At which biaxial strain in the (001) plane does the density of W4Mo3 (Fmmm) reach 14.61 g/cm³, within 0.01 g/cm³? Calculations with LAK in VASP 6.6.1 answer this. We can run the calculation at -0.5, 0, +0.5 and +1 % only.

First run: 0 %. Result: 14.78 g/cm³. The value so far is too high. We know that stretching a crystal usually lowers its density. So the next setting is +0.5 %. It gives 14.70 g/cm³. A straight line through the last two runs reaches the target at about +1.06 %. The nearest available setting is +1 %. It gives 14.61 g/cm³. The value lies within the tolerance, so we stop.